Adjusting the pressure to set the Fermi velocity of Nb (bcc)

The search concerned Nb (bcc): at which pressure would its Fermi velocity be 5.778 ×10⁵ m/s, within 0.010 ×10⁵ m/s? It was carried out with PBEsol in Quantum ESPRESSO 7.5. Calculations could be performed at 0, 3, 6, 9 and 12 GPa, and at these settings alone.

The first run, at 0 GPa, gave 5.696 ×10⁵ m/s.

A value that was too low came from the first run, which had used the outermost setting. This left settings on a single side, and the run with 3 GPa that came next gave 5.778 ×10⁵ m/s.

With this value inside the tolerance, the search was complete after two runs.